Which of 10 films with (110) faces has a maximum atomic spin moment of 2.772 μB, within 0.060 μB, is determined by calculating the maximum atomic spin moment for one candidate at a time with WC in GPAW. The geometries used here were obtained from an earlier relaxation with PBEsol.

Values of density of states near the Fermi level from earlier calculations are available for all candidates. They are given below.

```
candidate       crystal structure                     film  DOS within 0.2 eV of the Fermi level (states/eV per atom)
Fe5Co3Ru2(110)                  –  10 Å, Ru at the surface                                                      1.056
TiFeRu2(110)                    –   9 Å, Fe at the surface                                                      0.804
MnAl2Cu(110)               P4/mmm                    7.9 Å                                                      0.569
Co(110)                       fcc                    8.6 Å                                                      1.117
MnZn(110)               CsCl type                    8.3 Å                                                      0.935
MnFe3(110)                 P4/mmm                    7.8 Å                                                      1.184
FeCo(110)                       –  10 Å, Co at the surface                                                      0.687
FeRu2Sn(110)              Heusler                    8.7 Å                                                      1.038
MnCoNiPd(110)                Pmm2                    8.5 Å                                                      0.980
Ni(110)                       fcc                    7.3 Å                                                      1.739
```

Earlier results for films with (110) faces show that those with a higher density of states near the Fermi level mostly have a smaller maximum atomic spin moment. For films with (110) faces, this is used to guide the choice.

Calculation of the first candidate, Ni(110), yields 0.785 μB. With the result too low, MnZn(110) is calculated next, as its density of states near the Fermi level of 0.935 states/eV per atom is lower. The value obtained is 3.210 μB. A straight-line estimate through the last two results gives a density of states near the Fermi level of about 1.080 states/eV per atom. The nearest remaining candidate, Fe5Co3Ru2(110) at 1.056 states/eV per atom, yields 2.743 μB. This result is close enough to 2.772 μB, and the crystal is taken as the one sought. In total, three runs were made.